**Finding the right thickness of a film with (11-20) faces for a chosen electron affinity in ZnHgTeSe (P3m1)**

The question here is which thickness of a film with (11-20) faces brings the electron affinity of ZnHgTeSe (P3m1) to 4.266 eV, within 0.020 eV. We answer it with r2SCAN calculations in VASP. The choice is limited to the settings that can actually be calculated, namely 6.5, 8.6, 10.8 and 12.9 Å.

To begin with, a run at 6.5 Å gives 4.080 eV. The opening run sat at one end of the range of settings, and its value was too low. With only one direction left to explore, we move to 10.8 Å, which produces 4.425 eV.

With the target caught between 6.5 Å and 10.8 Å, 8.6 Å is the natural next step. It gives 4.270 eV. This is close enough to the target of 4.266 eV, and the search stops.